**Searching among crystals that contain bismuth for a particular density**

I had 11 crystals that contain bismuth and wanted one with a density of 5.95 g/cm³, give or take 0.20 g/cm³. Using TPSS in VASP 6.6.1, I calculated the density for one candidate after another. Each candidate's mean atomic mass was available before the search:

| candidate | mean atomic mass (u) |
|---|---|
| Au2Bi (cubic Laves) | 201 |
| BiSb (R3m) | 165 |
| NaBi2 (cubic Laves) | 147 |
| ScAlBi2O6 (P4/mmm) | 59 |
| CuBiF4 (R-3m) | 58 |
| Si2BiSbO8 (I-4m2) | 43 |
| PbBi (WC type) | 208 |
| Ba2TaBiO6 (Fm-3m) | 76 |
| TaSi2BiO8 (I-4m2) | 48 |
| LiBi (CsCl type) | 108 |
| BiSbO4 (Cmmm) | 66 |

Among crystals that contain bismuth, earlier results suggest that a higher mean atomic mass mostly goes with a higher density. That gave me a way to choose.

I began with PbBi and got 11.16 g/cm³. That is too high, so next comes a crystal with a lower mean atomic mass: Ba2TaBiO6, with 76 u. It gives 7.85 g/cm³. Since the value is too high, I chose Si2BiSbO8, with a mean atomic mass of 43 u, which is lower. The result is 5.96 g/cm³. That value is what I was looking for, so the search ends with this crystal.